The pressure that gives HfTiPb2O6 (P4/mmm) a chosen volume per atom

The task is to find a pressure for HfTiPb2O6 (P4/mmm). At that pressure, the volume per atom should be 12.8 Å³, within 0.1 Å³. Calculations with PBE in Quantum ESPRESSO answer this. The settings at which a calculation may be performed are restricted to 0, 2.5, 5 and 10 GPa.

The first run is at 0 GPa. It gives 13.5 Å³. So far the result was too high. It is known that pressure lowers the volume per atom. That pointed to 5 GPa as the next setting. The run gave 13.1 Å³. The last two runs give a straight line. That line hits the target at roughly 8.7 GPa. So the next run is at 10 GPa. It yields 12.8 Å³. This is within the tolerance. The search ends here.